## Which of the single layers reaches the wanted electron affinity?

The goal is an electron affinity of 4.77 eV, within 0.20 eV, among 11 single layers. We calculate candidates one by one with LAK in VASP 6.6.1. We take the structures from an earlier relaxation with PBE. Previous calculations supply the band gap for all candidates. We list them here.

| candidate | band gap (eV) |
|---|---|
| SrBi2O4 | 3.12 |
| AlBN2 | 3.68 |
| ZrSnS4 | 0.93 |
| BiSb3Te6 | 0.98 |
| Bi2Sb2Te3Se3 | 0.78 |
| InTe | 1.90 |
| Bi4Te3S3 | 0.90 |
| TiSnS4 | 0.65 |
| AlN | 3.21 |
| HfSnS4 | 1.02 |
| ZrPb3S8 | 0.37 |

We choose candidates using a trend from earlier results for single layers: where the band gap is larger, the electron affinity is mostly smaller. The first candidate is AlBN2, and its electron affinity comes out as 1.86 eV. The value falls short, and InTe (band gap 1.90 eV, which is smaller) comes next, giving 3.71 eV. From the last two points, a straight line gave about 0.88 eV for the band gap at the target. Bi4Te3S3, with 0.90 eV, was nearest among those left and gave 4.78 eV. So this crystal is the one we look for, found after three runs.